Among 11 crystals of three elements, the workflow searches for one with a minimum direct gap of 7.5 eV within 0.2 eV. The minimum direct gap is obtained from r2SCAN+D3(BJ) calculations in the unnamed plane-wave code, one candidate at a time. For each candidate, the formation energy is already known from previous calculations and is listed below.

| candidate | formation energy (eV/atom) |
|---|---|
| Sn3Se4S2 (C2/m) | -0.492 |
| SeCO (R3m) | -0.375 |
| Mo2TeS3 (Pmn2_1) | -0.855 |
| HfZnF6 (R-3) | -3.505 |
| Si3SnO8 (Immm) | -2.558 |
| BiTeCl (P6_3mc) | -0.712 |
| KYS2 (R-3m) | -2.294 |
| Al2TeSe (R3m) | -0.588 |
| HfSiO4 (I4_1/amd) | -3.488 |
| YGa3O6 (R3) | -2.510 |
| Zn3Te2Se (P3m1) | -0.605 |

Earlier results for crystals of three elements show that those with a higher formation energy mostly have a smaller minimum direct gap. The next candidate is chosen with this in mind.

The first crystal to be calculated is SeCO, and the result is 4.5 eV.

Since the value is too low, a candidate with a lower formation energy is chosen next. This is KYS2, whose formation energy is -2.294 eV/atom, and its result is 3.4 eV.

With KYS2, the result moved away from the target instead of toward it. The formation energy is a useful guide but not a complete one, and the search continues. Because the value is too low, the search turns to HfZnF6, which has a lower formation energy (-3.505 eV/atom). The calculation gives 7.4 eV.

That meets the target of 7.5 eV within the tolerance, and the search stops after three runs.